The biaxial strain in the (010) plane is varied until the density of Ba2Ta2O7 (Imma) comes to 7.285 g/cm³, within 0.009 g/cm³. The runs use PBE in VASP 6.6.1. A run can be set up at 0, +0.75, +1.5 and +2.25 %, but not at any other setting.

The first run, at 0 %, gives 7.467 g/cm³.

So far the result is too high. It is known that stretching a crystal usually lowers its density. This points to +0.75 % as the next setting, which gives 7.404 g/cm³.

Drawing a straight line through the last two results puts the target near +2.17 %. The next run is at +2.25 %, the nearest setting available, and gives 7.282 g/cm³.

This result is close enough to the target, so no further run is needed.

Below is a summary of all the runs, kept in the order in which they were done.

<table>
<tr><th>strain (%)</th><th>density (g/cm³)</th></tr>
<tr><td>0</td><td>7.467</td></tr>
<tr><td>0.75</td><td>7.404</td></tr>
<tr><td>2.25</td><td>7.282</td></tr>
</table>